We look for a band gap of 1.5 eV, within 0.1 eV, among 8 crystals that contain iodine. Each candidate gets its own PW91 calculation in VASP. These calculations start from structures already relaxed with PBE.

Each candidate's mean atomic mass is already available. The table shows it:

```
candidate            mean atomic mass (u)
Ta2Se8I (I422)                        102
Ba2CuI2Cl4 (I4/mmm)                    82
Cs4HI2F (Cmmm)                        101
Sb2Se8I (I422)                         91
In2Tl2IBr2Cl (P4mm)                   120
ScSnSe2I (I-4m2)                       90
Sc2Ni2I3N3 (P-6m2)                     63
Ca2Cd2SbAsI2 (Fmm2)                    94
```

For crystals that contain iodine, mean atomic mass and band gap mostly rise together in earlier results. A higher mean atomic mass thus points to a larger band gap. This rule is limited to crystals that contain iodine. The first candidate is Sc2Ni2I3N3. Its band gap comes out at 0.0 eV. Since the result is too low, the next choice is ScSnSe2I, with a higher mean atomic mass of 90 u. The calculation gives 0.7 eV. Below target. We move to a higher mean atomic mass and calculate Ta2Se8I, at 102 u. This gives 0.0 eV. Contrary to the rule of thumb, Ta2Se8I moved the result away from the target. The mean atomic mass does not account for everything. More candidates follow. Since the result is too low, the next choice is In2Tl2IBr2Cl, with a higher mean atomic mass of 120 u. The calculation gives 1.5 eV. Its result meets the target of 1.5 eV. This crystal is the answer.